This section searches 9 crystals of space group R3m for one with a band gap of 1.486 eV. A deviation of 0.080 eV is allowed. Each candidate is calculated separately with r2SCAN in VASP. These calculations start from structures that had already been relaxed with LDA. The table below shows the known mean atomic mass of each candidate.

```json
[
  {"candidate": "Zn2Cd2TeSe3", "mean atomic mass (u)": 90},
  {"candidate": "MgCdSe2", "mean atomic mass (u)": 74},
  {"candidate": "Si4GeC5", "mean atomic mass (u)": 25},
  {"candidate": "ZnCdTe2", "mean atomic mass (u)": 108},
  {"candidate": "SiGe9", "mean atomic mass (u)": 68},
  {"candidate": "Al2Ga2InN5", "mean atomic mass (u)": 38},
  {"candidate": "MgZnSe2", "mean atomic mass (u)": 62},
  {"candidate": "MgHgSe2", "mean atomic mass (u)": 96},
  {"candidate": "Cd4HgRh2Si", "mean atomic mass (u)": 111}
]
```

The choice of candidate follows earlier results. For crystals of space group R3m, the band gap mostly falls as the mean atomic mass rises.

For the first run, I chose SiGe9. Its calculated band gap is 0.667 eV.

The value lies below the target. A crystal with a lower mean atomic mass is therefore next. This is Si4GeC5, at 25 u. The result is 1.524 eV.

The result lies within the tolerance. This crystal is the answer, found after two runs.